**Matching a target net spin moment per atom within crystals of space group Fm-3m**

Candidates from 15 crystals of space group Fm-3m are calculated one by one with LDA in CP2K 2026.2 until one has a net spin moment per atom of 0.7 μB within 0.1 μB. Prior to these calculations, the structures were relaxed with PBEsol.

Previously calculated densities of states near the Fermi level of the candidates are given in the table below.

```
candidate	DOS within 0.2 eV of the Fermi level (states/eV per atom)
La2MnCrS6	0.330
GaFe3	0.946
V2SnPbO6	0.349
Fe3Si	0.688
La2VMnS6	0.604
AlFe3	0.877
K2MnAgF6	0.186
Cs2MnAgF6	0.228
K3CoF6	0.752
Na2MnAgF6	0.172
Fe2SnPbO6	0.369
La2TiMnS6	0.365
La2MnNiS6	0.363
Rb2MnAgF6	0.200
Fe3Sn	0.861
```

For crystals of space group Fm-3m, earlier results indicate that the net spin moment per atom is mostly larger where the density of states near the Fermi level is higher. This guides the choice. The search begins with GaFe3, with a net spin moment per atom of 1.6 μB. This is too high, so a crystal with a lower density of states near the Fermi level follows: Fe2SnPbO6 (0.369 states/eV per atom), which gives 0.7 μB. This is the crystal sought, and the search ends.